## Determination of the strain along [0001] under uniaxial stress that yields a prescribed band gap in Ge3N4 (P6_3/m)

At which strain along [0001] under uniaxial stress does the band gap of Ge3N4 (P6_3/m) come to 1.80 eV, within 0.01 eV? This is determined below with LDA in GPAW. Prior to these calculations, the structures were relaxed with PBE. The settings considered here are restricted to -1.6, -0.8, 0, +0.8 and +1.6 %.

The first run, at 0 %, yields 1.84 eV. The result exceeds the target. A second run, at -0.8 %, is needed to establish the direction, and it gives 1.86 eV. A linear estimate from the last two runs places the target near +1.60 %. The closest setting available is +1.6 %, and it yields 1.73 eV. With the target lying between the values at 0 % and +1.6 %, the next calculation is performed at +0.8 % and results in 1.80 eV. The required setting is +0.8 %, for which 1.80 eV is found.